Among 12 crystals that contain sodium, we are looking for a band gap of 1.845 eV, within 0.300 eV, calculating one candidate after another with HSE06@PBE in GPAW. For the geometry, we relied on structures relaxed earlier with r2SCAN.

For guidance we have the mean atomic mass of all candidates, as follows:

| candidate | mean atomic mass (u) |
|---|---|
| NaBF4 (Cmcm) | 18.30 |
| Na2ZnSiO4 (Pc) | 25.43 |
| NaSnN (P6_3mc) | 51.90 |
| Na3P (P6_3/mmc) | 24.99 |
| NaLaZr2O6 (Fm-3m) | 44.03 |
| NaLiTaNbSe6 (Cm) | 77.76 |
| NaMgF3 (Cmcm) | 20.86 |
| Na2CO3 (C2/m) | 17.66 |
| Cs2NaBiCl6 (Fm-3m) | 71.05 |
| NaBiTe2 (I4_1/amd) | 121.79 |
| K2NaAlF6 (Fm-3m) | 24.22 |
| Na3BS3 (C2/c) | 25.14 |

Among crystals that contain sodium, a higher mean atomic mass has mostly gone with a smaller band gap in earlier results, so that is our guide here.

Our first calculation, for Na3BS3, gives 3.668 eV.

That is too high, so we moved to a crystal with a higher mean atomic mass: NaLaZr2O6, at 44.03 u. It gives 4.751 eV.

The result for NaLaZr2O6 moved away from the target, against the rule of thumb, so the mean atomic mass is not all that matters. We carry on with the search. To bring the value down to the target, we chose a crystal with a higher mean atomic mass, namely Cs2NaBiCl6 at 71.05 u. The result is 4.663 eV.

Too high. Going to a higher mean atomic mass, we tried NaLiTaNbSe6 (77.76 u) and got 1.794 eV.

With that, we have found the crystal we wanted, and no further candidates need checking.